This example asks at which biaxial strain in the (110) plane the band gap of Si (diamond) equals 0.354 eV, to within 0.010 eV. We answer it by calculations in GPAW with LDA. Calculations are available only at the following settings: 0, +1.2, +2.4 and +3.6 %.

Our starting point is 0 %, which gives 0.456 eV. Since the first run already sat at one end of the range of settings and its value was too high, the remaining candidates all lie on one side of it. Of these, +1.2 % comes next, and it gives 0.354 eV. The search therefore ends after two runs, since the result is within the tolerance.